Which of 16 crystals that contain chlorine has an effective hole mass of 2.77 mₑ, within 0.06 mₑ? We calculate the effective hole mass one candidate at a time with AM05 in SIESTA 5.4.2. Here is the band gap of each candidate, as found in earlier calculations.

| candidate | band gap (eV) |
|---|---|
| CuAg2TeS3Cl (Cm) | 0.98 |
| Ca3PCl3 (Pm-3m) | 1.77 |
| BaBi2Cl8 (C2/m) | 2.44 |
| K2BrCl (R-3m) | 4.65 |
| Tl2BiAsCl8 (Immm) | 1.26 |
| Ca3AsCl3 (Pm-3m) | 1.83 |
| CsGeCl3 (cubic perovskite) | 0.82 |
| CsClO3 (R3m) | 4.95 |
| Ca3BiCl3 (Pm-3m) | 1.82 |
| BaLaBiCl8 (C2) | 2.88 |
| K4ICl3 (Pm-3m) | 4.75 |
| CsSnI2Cl (Pmmm) | 1.71 |
| Mg4SbNCl2 (I-4m2) | 0.49 |
| CsSnBr2Cl (Pmmm) | 1.86 |
| Ag3TeS3Cl (R3m) | 1.10 |
| Cu2AgTeS3Cl (Cm) | 0.83 |

For crystals that contain chlorine, earlier results suggest a simple guide: a larger band gap usually comes with a larger effective hole mass. The first candidate is Ca3PCl3, with an effective hole mass of 0.41 mₑ. We need to go up, so we try a larger band gap: CsClO3 at 4.95 eV, which gives 2.80 mₑ. With this result within the tolerance, we have found our crystal after two runs in total.